A crystal with an effective hole mass of 0.313 mₑ, within 0.040 mₑ, was searched for among 13 crystals that contain sulfur. To this end, the effective hole mass was computed with VASP 6.6.1, using r2SCAN, for one candidate at a time.

The following table lists the candidates together with their band gap, taken from earlier calculations.

| candidate | band gap (eV) |
|---|---|
| LaLuS3 (Pnma) | 2.7 |
| Ge4Se7S (C2) | 2.0 |
| Cd5TeSe3S (Pm) | 0.7 |
| CsAlS2 (C2/c) | 4.1 |
| In2CdSe3S (P1) | 1.5 |
| BaAg2GeSe2S2 (Fmm2) | 0.7 |
| Zn2CdHg2S5 (Imm2) | 1.0 |
| Ag6AsPS6 (R3) | 1.4 |
| Ga2CuAsS2 (I-4m2) | 0.4 |
| AlInS3 (Cm) | 2.0 |
| NaYbS2 (R-3m) | 2.8 |
| CaHgSO (P6_3mc) | 1.2 |
| CsCu3S2 (P-3m1) | 1.8 |

Earlier results for crystals that contain sulfur show that those with a larger band gap mostly have a larger effective hole mass. This trend was used to guide the choice of candidates. For Ga2CuAsS2, the first candidate, the effective hole mass was calculated as 0.251 mₑ. As the value was too low, Cd5TeSe3S was taken next because of its larger band gap of 0.7 eV. A value of 0.288 mₑ was obtained. Agreement within the tolerance was thereby obtained, and the search among the crystals was ended after two runs.